The task is to find the biaxial strain in the (0001) plane at which Al2GaInO6 (R3) has a volume per atom of 9.65 Å³, allowing a deviation of 0.02 Å³. To do so, we perform calculations with MACE-MPA-0 in MACE 0.3.16. The calculations can be carried out only at the following settings: -3.6, -2.4, -1.2 and 0 %.

We begin at −1.2 % and obtain 9.82 Å³.

The current value is too high. From physics we expect the following: stretching a crystal usually gives it more volume. Following this, we continue with −3.6 % and obtain 9.51 Å³.

A linear estimate from the last two runs places the target near −2.5 %. The closest setting we can use is −2.4 %, and there the result is 9.66 Å³.

The value agrees with the target of 9.65 Å³ within the tolerance, which concludes the search after three runs.